**Screening crystals that contain bismuth by volume per atom**

The task was to find, among 11 crystals that contain bismuth, one whose volume per atom was 32.403 Å³ within 0.700 Å³. Candidates were calculated one at a time with CHGNet 0.3.0+D3(BJ) in the chgnet package. The table gives the mean atomic mass of each candidate, known in advance.

```
candidate,structure,mean atomic mass (u)
Bi2S2O,P4/nmm,99.62
LiV4BiO12,P-1,33.98
YPdBi,half-Heusler,134.77
BiBrO,P4/nmm,101.63
TaBiO4,I4_1/amd,75.65
Cs2AgBiCl6,Fm-3m,79.54
KLiBi2O6,R32,56.00
BiSb3Te6,R3m,133.99
BiSbSe3,Cm,113.53
Bi2Te2Se,R-3m,150.43
BiIO,P4/nmm,117.29
```

We relied on a trend seen earlier for crystals that contain bismuth, where those with a higher mean atomic mass mostly also had a larger volume per atom.

We started with Cs2AgBiCl6, which gave 31.220 Å³. The value fell short of the target, so we moved to a higher mean atomic mass and took Bi2S2O (99.62 u), which gave 20.928 Å³. Contrary to the rule of thumb, Bi2S2O took the result further from the target. The mean atomic mass alone did not decide the outcome, and we continued. To bring the value up, we picked Bi2Te2Se, with a higher mean atomic mass of 150.43 u, and obtained 31.729 Å³. This was the crystal being looked for, and the search ended there.